Question: which of 10 crystals of space group F-43m that contain oxygen has a band gap of 3.869 eV, within 0.200 eV? The band gap is calculated with LAK in VASP, one candidate at a time. Structures come from an earlier relaxation with r2SCAN.

Already known for all candidates is the mean atomic mass:

| candidate | mean atomic mass (u) |
|---|---|
| NaLaZrHfO6 | 53 |
| NaSrNbBiO6 | 51 |
| NaLaHfNbO6 | 53 |
| NaCaNbBiO6 | 46 |
| NaLaHfPbO6 | 64 |
| KCaNbWO6 | 45 |
| LaTiAlPbO6 | 52 |
| LaHfAlPbO6 | 65 |
| NaLaHfTiO6 | 48 |
| LaZrAlPbO6 | 56 |

Among crystals of space group F-43m that contain oxygen, those whose mean atomic mass is higher have mostly shown a larger band gap in earlier results. The search uses this as a guide.

1. KCaNbWO6 comes first. Its band gap is 0.000 eV.
2. To go up, the next choice is LaZrAlPbO6, whose mean atomic mass of 56 u is higher. It gives 3.898 eV.

With this result the search has found its crystal, after two runs.